# Finding the biaxial strain in the (010) plane that gives Y2O3 (P2_1/m) its wanted mean nearest-neighbour distance

Calculations with MACE-MPA-0 in MACE 0.3.16 tell us at which biaxial strain in the (010) plane the mean nearest-neighbour distance of Y2O3 (P2_1/m) equals 2.281 Å within 0.001 Å. The available runs use -0.75, 0, +0.75 and +1.5 %, and nothing lies in between.

We start at 0 % and obtain 2.272 Å. At this point the value is too low. The next run uses +0.75 %, because stretching a crystal usually moves its atoms apart, and it gives 2.277 Å.

Drawing a straight line through the last two results, we expect the target at about +1.35 %. The closest setting we can use is +1.5 %, which yields 2.280 Å. This meets the target of 2.281 Å within the tolerance, after three runs in total.